In this part we want to find which of 9 crystals with the half-Heusler structure has a volume per atom of 17.95 Å³, within 0.20 Å³. The volume per atom is calculated for one candidate at a time with optB88-vdW in VASP 6.6.1.

The table below lists the mean atomic mass of each candidate, which we already know.

| candidate | mean atomic mass (u) |
|---|---|
| TiPtGe | 105 |
| HfPtSi | 134 |
| NbNiSi | 60 |
| TiPtSi | 90 |
| ZrPtSi | 105 |
| HfAlPd | 104 |
| TiCoSb | 76 |
| TaNiSi | 89 |
| TiPdGe | 76 |

Previous results for crystals with the half-Heusler structure suggest that the mean atomic mass and the volume per atom tend to rise together: a higher mean atomic mass mostly means a larger volume per atom. We let this guide our choice.

We started with TaNiSi, which gives 15.19 Å³. The value is below the target, so we picked HfPtSi, which has a higher mean atomic mass (134 u). Its result is 18.94 Å³. Since this is too high, the next candidate should have a lower mean atomic mass. We chose TiPtGe (105 u) and got 17.97 Å³. This crystal fits the target of 17.95 Å³, and the search ends after three runs.